I am searching for the biaxial strain in the (001) plane that brings the mean nearest-neighbour distance of ZrTiSnPbO6 (Imm2) to 2.0354 Å, within 0.0020 Å. Each run is a PBEsol calculation in VASP. I can only run the calculations at -1.2, 0, +1.2 and +2.4 %.

Run 1 at 0 %: 2.0255 Å. So far the result is too low. I know that stretching a crystal usually moves its atoms apart, so the next setting to try was +2.4 %. It gave 2.0478 Å. A straight line through the last two runs reaches the target at about +1.1 %. The nearest setting available is +1.2 %, which gives 2.0366 Å. Close enough to 2.0354 Å. Search done.

All runs from this entry, in the order I carried them out, are in the table below.

```
strain (%),mean nearest-neighbour distance (Å)
0,2.0255
2.4,2.0478
1.2,2.0366
```